r2SCAN calculations in VASP locate the biaxial strain in the (0001) plane that gives CdHgS2 (R3m) a volume per atom of 26.09 Å³, within 0.07 Å³. The available runs cover -2.4, -1.2, 0, +1.2 and +2.4 % and no settings in between.

We start at +2.4 % and obtain 26.46 Å³. The current result is too high, and stretching a crystal usually gives it more volume. The search therefore tries +1.2 % next and obtains 26.13 Å³. That result meets the tolerance, and the search ends after two runs.